To find which of 11 crystals of space group P3m1 that contain tin reaches a minimum optical phonon frequency of 41.48 cm⁻¹, to within 2.00 cm⁻¹, the candidates go through PBEsol calculations in the unnamed plane-wave code one at a time.

Earlier calculations give the volume per atom of each candidate, as listed below.

| candidate | volume per atom (Å³) |
|---|---|
| Si7Sn5 | 25.614 |
| InAuPdSn | 20.807 |
| Si3Ge3Sn2 | 24.433 |
| Si2Ge2SnC | 19.359 |
| Si5SnC6 | 11.210 |
| Si7Sn | 21.552 |
| Ge2Sn3C | 24.143 |
| Si2GeSnC2 | 15.380 |
| Sn3TeSeS | 26.823 |
| InCuAuSn | 19.991 |
| NiAuPdSn | 17.702 |

A pattern from earlier results for crystals of space group P3m1 that contain tin helps here: those whose volume per atom is larger mostly have a minimum optical phonon frequency that is lower. The search starts with NiAuPdSn, whose minimum optical phonon frequency turns out to be 97.44 cm⁻¹. Since the result is too high, the search turns to Sn3TeSeS, whose volume per atom is larger at 26.823 Å³. Its result is 25.05 cm⁻¹. A straight line through the last two results puts the target at a volume per atom of about 24.753 Å³. Of the crystals left, Si3Ge3Sn2 comes nearest, at 24.433 Å³, and gives 41.28 cm⁻¹. This crystal meets the target, and the search stops here.